## Adjusting the biaxial strain in the (0001) plane to reach a target band gap in GaN (wurtzite)

The task was to determine the biaxial strain in the (0001) plane that brings the band gap of GaN (wurtzite) to 1.83 eV within 0.01 eV. I used PBEsol in FLEUR MaX-R8.1 for this. Please keep in mind that the runs are restricted to -0.75, 0, +0.75 and +1.5 %.

At 0 %, the first calculation gave 1.89 eV.

Since the value was too high and the direction was not yet known, I made a second run at +1.5 %, obtaining 1.73 eV.

On a straight line through the two latest runs, the target falls at about +0.56 %. The run at +0.75 %, the closest available, gave 1.83 eV.

With this result the target is met within the tolerance, after three runs.